One candidate at a time, PBE0@PBE calculations in GPAW give the minimum direct gap of 13 crystals of three elements, until one reaches 7.20 eV within 0.20 eV. The structures used here had first been relaxed with PBEsol. Each candidate's mean atomic mass is already available, as listed here.

```
candidate,mean atomic mass (u)
YAlN2 (P3m1),36
CdPtF6 (R-3),53
Rb4HCl3 (P4/mmm),56
ZrSiO4 (I4_1/a),31
LaP3O9 (C222_1),29
Si2GeC3 (I-4m2),27
NaSrAs (P-62m),62
Ca3BiN (Pm-3m),69
Na3SbSe4 (I-43m),63
Mg2SnO4 (Pbam),33
AgBiF4 (Pmn2_1),65
Ge3Sn3N8 (R3),49
ZnSiP2 (I-42d),39
```

Earlier results for crystals of three elements show that those with a higher mean atomic mass mostly have a smaller minimum direct gap. This guides the choice among the candidates.

For AgBiF4, calculated first, the result is 4.94 eV. The result is below the target. We turn to Ge3Sn3N8, whose mean atomic mass is lower at 49 u, and obtain 2.50 eV. Against the rule of thumb, Ge3Sn3N8 lies further from the target. Other factors than the mean atomic mass play a part, and we go on. Since the value falls short of the target, LaP3O9 follows, with a lower mean atomic mass of 29 u. It yields 8.38 eV. The last two results, joined by a straight line, reach the target at a mean atomic mass of about 33 u. Next comes Mg2SnO4, the closest left at 33 u, which gives 5.38 eV. A straight line through the last two results puts the target at a mean atomic mass of about 31 u. Of the remaining candidates, ZrSiO4 comes nearest, with 31 u, and it gives 7.27 eV. That settles the search: this crystal is the one wanted.